We want to find the pressure at which VB2 (P6/mmm) has a density of 5.54 g/cm³, give or take 0.02 g/cm³. The runs use LDA in VASP. The settings available for a run are 0, 5, 10 and 15 GPa, and nothing in between.

Our first setting is 0 GPa, which gives 5.33 g/cm³. So far the value is too low, and pressure raises the density. That points to 5 GPa as the next setting, and it gives 5.41 g/cm³. A linear estimate from the last two runs suggests 13.1 GPa. The nearest setting on offer is 15 GPa, and it gives 5.57 g/cm³. The target lies between the results at 5 GPa and 15 GPa, so we try 10 GPa, which sits between them. It gives 5.49 g/cm³. Neither 10 GPa nor 15 GPa gives a result within the tolerance, although the target 5.54 g/cm³ lies between them and no setting sits in between. We report 15 GPa as the closest, with 5.57 g/cm³. Drawing a straight line between the two results suggests the target would be reached near 13.1 GPa.